Which biaxial strain in the (010) plane brings the minimum direct gap of Bi2Se3 (Pnma) to 1.209 eV, within 0.009 eV? Calculations with HSE06@PBE, carried out in GPAW 26.7.0, settle this. Before these calculations, the structures were relaxed with PBE+D3(BJ). Calculations can be run only at the settings -2.4, -1.6, -0.8 and 0 %.

Starting at 0 %, we obtain 1.383 eV. With the first run at the edge of the range and its value too high, one side of the range is closed. The next run is at -0.8 %. Its value is 1.323 eV. By a linear estimate, the target lies at about -2.32 %. The closest setting we can use is -2.4 %, which gives 1.203 eV. The tolerance is satisfied. The search therefore ends.